Matching a desired minimum direct gap within crystals of space group I-42d

The aim is to identify, from 9 crystals of space group I-42d, a crystal whose minimum direct gap equals 0.34 eV with a tolerance of 0.05 eV. Candidates are calculated one after another with LAK in VASP. All structures had been optimised with HSE06 before the present calculations. For each candidate, the mean atomic mass is available in advance and is shown below.

<table>
<tr><th>candidate</th><th>mean atomic mass (u)</th></tr>
<tr><td>ScCuS2</td><td>43.2</td></tr>
<tr><td>ZnSnP2</td><td>61.5</td></tr>
<tr><td>ZnGeP2</td><td>50.0</td></tr>
<tr><td>ZnGeAs2</td><td>72.0</td></tr>
<tr><td>AlCuSe2</td><td>62.1</td></tr>
<tr><td>ZnGeSb2</td><td>95.4</td></tr>
<tr><td>CuInS2</td><td>60.6</td></tr>
<tr><td>CuBiS2</td><td>84.2</td></tr>
<tr><td>MgSiP2</td><td>28.6</td></tr>
</table>

For crystals of space group I-42d, earlier data suggest that the minimum direct gap is mostly smaller where the mean atomic mass is higher, which is used to direct the search.

The search starts with AlCuSe2, yielding 1.88 eV. With the value too high, a higher mean atomic mass is sought, and ZnGeSb2 (95.4 u) is selected. It returns 0.34 eV. As this matches the target within the tolerance, the crystal sought has been found and the search terminates.